Tuning the volume per atom of ScAlN2 (P3m1) by pressure

I now ask what pressure brings the volume per atom of ScAlN2 (P3m1) to 12.13 Å³, allowing a tolerance of 0.03 Å³. To find out, I carried out a series of PBE calculations in Quantum ESPRESSO 7.5. Calculations are available only at the following settings: 0, 3, 6 and 9 GPa.

The run at 0 GPa, with which I began, gives 12.56 Å³.

The value so far is too high. Since pressure lowers the volume per atom, I move to 3 GPa, which gives 12.33 Å³.

The straight line through the previous two results meets the target near 5.6 GPa. I chose 6 GPa as the closest setting and obtained 12.11 Å³.

That is close enough to 12.13 Å³, and the search is complete.